The question is which of 14 crystals that contain indium has a mean nearest-neighbour distance of 2.50 Å, within 0.03 Å. The mean nearest-neighbour distance is calculated for one candidate at a time with PET-MAD-S 1.6+D3(BJ) in UPET.

The candidates are listed below with their mean atomic mass, which is known beforehand.

```
candidate	mean atomic mass (u)
InAlN2 (I-42d)	42
In4SbAsP2 (P-4m2)	90
In2BiSbTe6 (Cm)	133
Sc5Al2InN8 (Cmm2)	32
In6TeSe2S3 (Cm)	89
GaInSb2 (P1)	107
In2TeS (Pmn2_1)	97
Al2GaInS6 (R3)	43
Rb2InAgCl6 (Fm-3m)	61
GaInSe3 (P6_3/mmc)	84
Ga5InN6 (R3)	46
Ga3InN4 (P3m1)	48
GaInS2 (P3m1)	62
InS (R3m)	73
```

The selection relies on a trend found earlier for crystals that contain indium: a higher mean atomic mass mostly accompanies a larger mean nearest-neighbour distance.

For GaInS2, the first candidate, the calculation gives 2.43 Å. This is too low, so a crystal with a higher mean atomic mass is taken next: InS, with a mean atomic mass of 73 u. It gives 2.52 Å. This is the crystal that was looked for, and the search stops here.